Goal: find, among 9 crystals of three elements, one with a c-axis phonon-limited hole mobility at 300 K of 275.58 cm²/(V s) (±10.00 cm²/(V s)). Each candidate is calculated in turn with r2SCAN in VASP. The mobility also draws on other calculations: HSE06 bands from VASP, and GGA electron–phonon couplings from Quantum ESPRESSO.

Earlier calculations give the effective hole mass of each candidate:

| candidate | structure | hole mass (mₑ) |
|---|---|---|
| Al2GaSb3 | I-4m2 | 0.15 |
| CaAl2C2 | P-3m1 | 0.47 |
| MgCdTe2 | P-4m2 | 0.34 |
| TiSi2C3 | P3m1 | 0.55 |
| YAgS2 | P3m1 | 1.00 |
| Ca3SeS2 | P-3m1 | 0.54 |
| Al2AsP | R3m | 0.31 |
| Al2GaP3 | I-4m2 | 0.32 |
| Al2GaAs3 | I-4m2 | 0.22 |

For crystals of three elements, previous calculations show effective hole mass and c-axis phonon-limited hole mobility at 300 K mostly moving in opposite directions: a larger effective hole mass, a lower c-axis phonon-limited hole mobility at 300 K. The choice follows from that.

The first candidate is YAgS2, with a c-axis phonon-limited hole mobility at 300 K of 24.56 cm²/(V s).

As the value fell short of the target, TiSi2C3, whose effective hole mass is smaller at 0.55 mₑ, was calculated next and gave 37.37 cm²/(V s).

Fell short. Next, Al2GaAs3, whose effective hole mass is smaller at 0.22 mₑ, gives 244.85 cm²/(V s).

A straight line through the last two results puts the target at an effective hole mass of about 0.17 mₑ. Closest among those left is Al2GaSb3 (0.15 mₑ), which gives 595.97 cm²/(V s).

Short answer: no hit. If the results so far and the search rule hold, the wanted crystal should have its effective hole mass between 0.15 mₑ and 0.22 mₑ, and the untried candidates all lie outside that range. Closest result: Al2GaAs3 with 244.85 cm²/(V s).